Search for a target Young's modulus among crystals that contain chlorine

Among 8 crystals that contain chlorine, a crystal with a Young's modulus of 13.42 GPa, within 1.00 GPa, is sought. Candidates are calculated one after another with MACE-MPA-0, using MACE 0.3.16. Values of the volume per atom from earlier calculations are available for all candidates and are collected below.

```
candidate     structure  volume per atom (Å³)
K3PCl6            Fm-3m                 31.18
SnPbBi2Cl2O4       Amm2                 19.97
Na2Li4MnCl8      I4/mmm                 20.70
Cs2CoNiCl6        P-3m1                 28.41
Tl3BrCl2          P-6m2                 36.49
K6BrCl5            P2/m                 33.52
Sc2PCl3          P4/mmm                 23.28
Cu2BiCl             R3m                 22.22
```

Among crystals that contain chlorine, earlier results indicate that a larger volume per atom mostly goes with a lower Young's modulus. The search uses this as a guide. The first crystal taken up is Sc2PCl3, and its Young's modulus is found to be 81.69 GPa. To bring the result down, a candidate with a larger volume per atom is needed. The next calculation is for Tl3BrCl2, with a volume per atom of 36.49 Å³, and gives 13.52 GPa. The crystal thus meets the target of 13.42 GPa, and the search concludes.